## Sheets that contain tellurium: search for a set minimum direct gap

The target was a minimum direct gap of 1.54 eV, within 0.04 eV, among 13 sheets that contain tellurium. Each candidate was calculated separately with rev-vdW-DF2 in VASP. Values of the mean nearest-neighbour distance, taken from earlier calculations, were available for all candidates and are listed below.

| candidate | form | mean nearest-neighbour distance (Å) |
|---|---|---|
| SnBiSbTe4 | turned 180°, Te over Sb | 3.0962 |
| BiSbTe3 | 2 layers | 3.0781 |
| Sb4Te5Se | single layer | 3.0133 |
| W2TeSe3 | single layer | 2.5743 |
| PbBi2Te4 | single layer | 3.1428 |
| As4Te3S3 | single layer | 2.5440 |
| Sn2BiSb3Te8 | single layer | 3.0660 |
| Sn2Pb2TeS3 | single layer | 2.7206 |
| MoTeSe | turned 180°, Te over Se | 2.6088 |
| GeBi2Te4 | 2 layers | 3.0442 |
| ZnSnTe2 | 2 layers | 2.7306 |
| MoTeS | single layer | 2.5271 |
| Hg4TeSO8 | 2 layers | 1.8242 |

The choice of candidates followed earlier results for sheets that contain tellurium, in which a larger mean nearest-neighbour distance mostly came with a smaller minimum direct gap. The search started with MoTeSe, for which the result was 0.75 eV. This was too low, so a crystal with a smaller mean nearest-neighbour distance came next: Hg4TeSO8, with 1.8242 Å. It gave 1.55 eV. The result matched the target of 1.54 eV within the tolerance, so this crystal was the one sought.